This section searches 10 crystals that contain lead for a crystal with a band gap of 3.49 eV, allowing a deviation of 0.20 eV. Calculations with LDA in FLEUR are carried out for one candidate after another. The atomic positions and cell shapes were optimized in advance with another method, PBEsol. Each candidate's mean atomic mass is known beforehand and appears in the following table.

\begin{tabular}{lr}
\hline
candidate & mean atomic mass (u) \\
\hline
PbF2 (Pnma) & 81.73 \\
Cs2SnPbI6 (P4/mmm) & 135.31 \\
BaPbO3 (Imma) & 78.51 \\
SrPbF4 (P4/mmm) & 61.80 \\
Rh3Pb2S2 (R-3m) & 112.46 \\
Pb4TeS3 (Pm-3m) & 131.57 \\
HfPb (CsCl type) & 192.84 \\
BaZrHfPbO6 (Pmmm) & 71.02 \\
Pb4TeSe2S (Pmmm) & 143.30 \\
Ti3Pb (P6\_3/mmc) & 87.70 \\
\hline
\end{tabular}

Earlier results for crystals that contain lead indicate that the mean atomic mass and the band gap mostly move in opposite directions. Candidates with a higher mean atomic mass are therefore expected to have a smaller band gap. For the first candidate, SrPbF4, the calculated band gap is 4.03 eV. Because the last result is too high, the search moves to a crystal with a higher mean atomic mass, namely BaZrHfPbO6 (71.02 u). The result is 3.38 eV. That result is within the tolerance, so this is the crystal that was sought.